Tuning the volume per atom of Ba2YCu3O8 (P4/mmm) by pressure

At which pressure does the volume per atom of Ba2YCu3O8 (P4/mmm) reach 11.487 Å³, within 0.030 Å³? Calculations with PBEsol in VASP 6.6.1 answer this. Calculations can be done at 0, 2, 4 and 8 GPa and at no other setting.

Starting at 0 GPa, the result is 12.109 Å³. It is known that pressure lowers the volume per atom. With the current value too high, the search continues at 2 GPa, which yields 11.942 Å³.

A linear estimate from the last two runs puts the target at about 7.4 GPa. The nearest available setting, 8 GPa, gives 11.503 Å³. This is within the tolerance, and the search ends.